# A chosen minimum direct gap sought among crystals of space group P3m1

Calculations with AM05 in VASP, one candidate at a time, look for a minimum direct gap of 1.11 eV within 0.02 eV among 8 crystals of space group P3m1. The structures used had been relaxed with PBEsol. Each candidate with its mean atomic mass, known beforehand:

| candidate | mean atomic mass (u) |
|---|---|
| HfSiC2 | 57.65 |
| ScAlInN3 | 38.13 |
| TiSiC2 | 24.99 |
| Al3Ga2InN6 | 34.94 |
| GaInN2 | 53.14 |
| ZrSiC2 | 35.83 |
| Ga3As2P | 65.00 |
| Ga3AlAs4 | 66.98 |

Previous results for crystals of space group P3m1 mostly pair a higher mean atomic mass with a smaller minimum direct gap, and candidates are chosen accordingly.

Starting with Ga3AlAs4: minimum direct gap 0.62 eV. Since the target is undershot, the next candidate is HfSiC2, whose mean atomic mass is lower at 57.65 u, and it returns 1.10 eV. Match found after two runs: this crystal meets 1.11 eV within tolerance.